Matching a target band gap within crystals of space group P2 that contain oxygen

I search 9 crystals of space group P2 that contain oxygen for a band gap of 5.178 eV ± 0.080 eV, calculating one candidate after another with r2SCAN in GPAW. Earlier calculations supply the following volumes per atom for the candidates.

```
candidate  volume per atom (Å³)
Ge3SnO8                   9.790
ZrSiGeO6                 18.225
TiSiGeO6                 16.732
LaYTaNbO8                13.004
HfGe2SnO8                10.586
Hf2TiGeO8                12.463
Hf3SnO8                  12.156
MgCdW2O8                 11.760
HfSiGeO6                 18.127
```

Guide for the choice: in earlier results for crystals of space group P2 that contain oxygen, crystals with a larger volume per atom have mostly had a larger band gap.

My first run is for LaYTaNbO8. The band gap is 4.070 eV. Below the target, so the next candidate should have a larger volume per atom. TiSiGeO6, at 16.732 Å³, gives 4.752 eV. That is too low, so I turn to a crystal with a larger volume per atom: ZrSiGeO6, at 18.225 Å³. It gives 5.188 eV. It matches the target of 5.178 eV, and I stop after three runs.